Crystals of space group P4/mmm: screening by volume per atom

Target: a volume per atom of 15.602 Å³ (within 0.400 Å³) among 13 crystals of space group P4/mmm. Candidates are calculated one at a time with vdW-DF-cx using SIESTA.

Known values of mean atomic mass for all candidates:

| candidate | mean atomic mass (u) |
|---|---|
| TiAl | 37.42 |
| Ag2BrCl | 82.77 |
| AgPt | 151.48 |
| AlAuO2 | 63.99 |
| TiAlBi2O6 | 58.88 |
| LiCdH2 | 30.34 |
| AlAgO2 | 41.71 |
| AgBiTe2 | 143.01 |
| AlCuO2 | 30.63 |
| Ga2Cu | 67.66 |
| V2MnFe | 53.17 |
| Al2NiRu | 53.43 |
| SrZr2PbO6 | 57.33 |

Among crystals of space group P4/mmm, a higher mean atomic mass has mostly gone with a larger volume per atom in earlier results. The choice of the next candidate relies on this, within crystals of space group P4/mmm only.

The search begins with AlCuO2, whose volume per atom comes out at 10.543 Å³. Below target, so a higher mean atomic mass is needed. AlAuO2, at 63.99 u, gives 12.510 Å³. Too low: the search moves to a higher mean atomic mass, choosing Ag2BrCl (82.77 u). The result is 22.389 Å³. A linear estimate through the last two points gives a mean atomic mass of about 69.87 u, so Ga2Cu, at 67.66 u, is next. It yields 15.441 Å³. This crystal is the one sought, and the search ends after four runs.